Using PBEsol in GPAW 26.7.0, I calculate the density of one candidate at a time until one of 9 crystals of two elements reaches 8.5 g/cm³, within 0.5 g/cm³.

The following list shows the mean atomic mass of all candidates, which is available before the search begins.

| candidate | mean atomic mass (u) |
|---|---|
| LiPb (CsCl type) | 107 |
| HfW2 (cubic Laves) | 182 |
| MnSi (P6_3/mmc) | 42 |
| ZnPt (R-3m) | 130 |
| Ti3Ga (I4/mmm) | 53 |
| LiBr (wurtzite) | 43 |
| MgAl2 (cubic Laves) | 26 |
| Li2S (antifluorite) | 15 |
| LuF3 (P-3m1) | 58 |

For crystals of two elements, earlier results suggest that the density is mostly higher where the mean atomic mass is higher. I let this guide the search.

My first calculation is for MgAl2, and it gives 2.3 g/cm³.

That is too low, so I turn to a crystal with a higher mean atomic mass: LuF3, whose mean atomic mass is 58 u. It gives 7.0 g/cm³.

Too low, so the next candidate should have a higher mean atomic mass. I pick LiPb, with 107 u, which gives 8.2 g/cm³.

This candidate is the one I wanted, found after three runs.